This search determines the pressure that brings the lattice parameter b of AlBiO3 (Pmm2) to 3.895 Å, within 0.020 Å. Calculations use PBE and are performed in GPAW. Runs are available only at the following settings: 0, 3, 6 and 12 GPa.

The first run is made at 0 GPa and gives 3.999 Å. Because pressure usually shortens the lattice parameters, and the value obtained so far is too high, the search moves to 3 GPa. This run gives 3.944 Å. A straight line through the last two runs reaches the target at about 5.7 GPa. The nearest available setting is 6 GPa, which gives 3.886 Å. This value lies within the tolerance around the target of 3.895 Å, so the search stops here.